### Films with (001) faces: matching a target ionisation energy

Which of 11 films with (001) faces has an ionisation energy of 5.404 eV, within 0.060 eV? Each candidate is calculated in turn. The calculations use PBEsol in GPAW 26.7.0. All structures had first been relaxed with PBE. Earlier calculations give the band gap of each candidate. The table lists them.

| candidate | crystal structure | film | band gap (eV) |
|---|---|---|---|
| MgS(001) | rock salt | 10.4 Å | 2.9 |
| Rb2KI3(001) | – | 11 Å, Rb at the surface | 3.9 |
| Hf2Ge3O10(001) | – | 7 Å, Hf at the surface | 1.3 |
| RuP4(001) | P-1 | 11.7 Å | 0.2 |
| Ti2Ge3O10(001) | – | 7 Å, Ti at the surface | 1.4 |
| Ge3SeO5(001) | – | 11 Å, Se at the surface | 1.3 |
| NaBiSe2(001) | Fd-3m | 15.1 Å | 1.3 |
| SnF2(001) | P4_12_12 | 8.5 Å | 3.9 |
| PbF2(001) | Pnma | 11.5 Å | 4.2 |
| SiO2(001) | P4_12_12 | 12.4 Å | 3.7 |
| KI(001) | – | 11 Å, K at the surface | 3.9 |

The candidates are films with (001) faces. For such films with (001) faces, earlier results link a larger band gap with a higher ionisation energy in most cases. The choice relies on this link.

PbF2(001) is calculated first. Its ionisation energy is 6.356 eV. Too high. The next pick is MgS(001), whose band gap is smaller, at 2.9 eV. The result is 5.626 eV. The result is too high. Next comes Ti2Ge3O10(001), with a smaller band gap of 1.4 eV. Its value is 5.441 eV. This crystal is the one sought. The search ends.